Target: density of 3.1 g/cm³, tolerance 0.2 g/cm³, among 13 crystals that contain silicon. Density is computed per candidate, using rev-vdW-DF2 in VASP.

Candidates with their known mean atomic mass:

\begin{tabular}{lr}
\hline
candidate & mean atomic mass (u) \\
\hline
MoSiAs2O8 (Pm) & 33 \\
SiSnPbC (Pmm2) & 92 \\
SiGe8C7 (P3m1) & 43 \\
SiSn2S4 (P2\_1/c) & 56 \\
Zr2Si3Sn2C3 (R3m) & 54 \\
ZrSi3Ge2C2 (R3m) & 43 \\
Si2Pb3C3 (P3m1) & 89 \\
Si6O (P-31m) & 26 \\
Zn2Si2Te3S3 (C2/m) & 67 \\
SiSeS (Ima2) & 46 \\
TiVSi2Ge2 (F222) & 50 \\
SiPbCO (P3m1) & 66 \\
Si3GePb2C4 (P3m1) & 62 \\
\hline
\end{tabular}

Among crystals that contain silicon, earlier results link a higher mean atomic mass to a higher density in most cases. The search uses this to pick the next candidate.

Zn2Si2Te3S3 is run first and gives 5.0 g/cm³. Result too high. Next candidate SiGe8C7, mean atomic mass 43 u, lower than before. Result 5.2 g/cm³. Against expectation, SiGe8C7 lands further from the target. So mean atomic mass is not the only factor. Result too high. Next candidate Si6O, mean atomic mass 26 u, lower than before. Result 3.1 g/cm³. That matches the target of 3.1 g/cm³, so this crystal is the answer. Search closed after three runs.